**WMo3Se8 (P-6m2): volume per atom controlled by strain along [1-100] under uniaxial stress**

Question: at which strain along [1-100] under uniaxial stress does the volume per atom of WMo3Se8 (P-6m2) reach 20.856 Å³, within 0.010 Å³? Calculations with rev-vdW-DF2 in CP2K 2026.2 answer it. The accessible settings are limited to -1, -0.5, 0, +0.5 and +1 %.

Starting at +1 %, the result is 21.038 Å³. 0 % is chosen next, because the value is too high and stretching a crystal usually gives it more volume. It gives 20.914 Å³. A linear estimate from the last two runs gives about −0.47 %. The next run uses the nearest setting, −0.5 %, and gives 20.852 Å³. That is within the tolerance. The search stops here, after three runs.